Among 12 crystals of four elements, we are looking for one with an effective electron mass of 0.8 mₑ, within 0.1 mₑ. We compute the effective electron mass for one crystal after another, using r2SCAN in VASP.

We start from what earlier calculations tell us about the minimum direct gap of each candidate:

| candidate | minimum direct gap (eV) |
|---|---|
| Mg3Zn3In4N8 (C2) | 0.31 |
| Mg3CdSeS3 (Amm2) | 2.54 |
| MgIn4CdSe8 (F-43m) | 1.11 |
| Li2BiSbO4 (Pmma) | 1.06 |
| Al4In2Sb3As3 (Cm) | 0.77 |
| CsPbICl2 (P4/mmm) | 1.90 |
| NbAlSi2O8 (I-4m2) | 3.98 |
| Y2GaInO6 (R3) | 3.63 |
| Al2GaIn5N8 (Cm) | 0.92 |
| BaSrTi2O6 (Cm) | 2.69 |
| YNbNi2Sn2 (R3m) | 0.95 |
| La2ScAl3O9 (Cmmm) | 2.88 |

Among crystals of four elements, earlier results show that a larger minimum direct gap mostly comes with a larger effective electron mass. This guides which candidate we try next.

The first candidate is Al4In2Sb3As3, which gives 0.1 mₑ.

With the value below the target, Mg3CdSeS3 is tried next for its larger minimum direct gap of 2.54 eV. The result is 0.2 mₑ.

As the result falls short of the target, NbAlSi2O8, with a larger minimum direct gap of 3.98 eV, is calculated next and gives 1.6 mₑ.

Linearly, the last two results point to a minimum direct gap near 3.16 eV. The closest candidate still open is La2ScAl3O9 at 2.88 eV, which gives 1.0 mₑ.

If we draw a straight line through the last two points, the target sits near a minimum direct gap of 2.51 eV. The nearest remaining candidate is BaSrTi2O6, at 2.69 eV, which gives 0.8 mₑ.

This is the crystal we were looking for, so the search ends here.